Which of 12 crystals of space group R3m has a Young's modulus of 93 GPa, within 3 GPa? To answer this, I calculated the Young's modulus of one candidate after another with PET-MAD-S 1.6 in UPET. The table below gives the mean nearest-neighbour distance of every candidate, taken from earlier calculations.

```
candidate	mean nearest-neighbour distance (Å)
In4SbAs2P	2.6310
Al2In3P5	2.4383
Si3Ge4Pb	2.4361
Al2Ga2Sb3As	2.5836
Al8Bi4AsP3	2.4893
Bi7As	2.9264
Sn2Pb3SeS4	2.9605
Si3Ge7	2.4127
VWCN	2.0754
Cs2SnBr3Cl3	2.8077
Al3Ga2As3P2	2.4051
Al4Sb3As	2.5942
```

In earlier results for crystals of space group R3m, the ones whose mean nearest-neighbour distance is larger mostly have a Young's modulus that is lower. This trend, which I apply only within crystals of space group R3m, guided the choice.

Starting with Al2Ga2Sb3As, I obtain 80 GPa. The value is below the target. Moving to a smaller mean nearest-neighbour distance, I calculated Al2In3P5, whose mean nearest-neighbour distance is 2.4383 Å, and found 91 GPa. The search therefore ends here, with this crystal as the one sought.